At which strain along [100] under uniaxial stress does the volume per atom of CoNiSiGe (Pmc2_1) come to 12.555 Å³, within 0.005 Å³? We settle this by calculations with MACE-MPA-0 in MACE. Calculations are available only at the following settings: -4.5, -3, -1.5 and 0 %.

We begin at -4.5 % and obtain 12.518 Å³.

With the result too low, we can rely on a simple physical fact: stretching a crystal usually gives it more volume. The setting that this suggests next is -1.5 %, and it gives 12.593 Å³.

Following a straight line through the previous two results leads to about -3.0 %, so the next run is at -3 %. It gives 12.556 Å³.

The result lies within the tolerance of the target value, so no further runs are needed.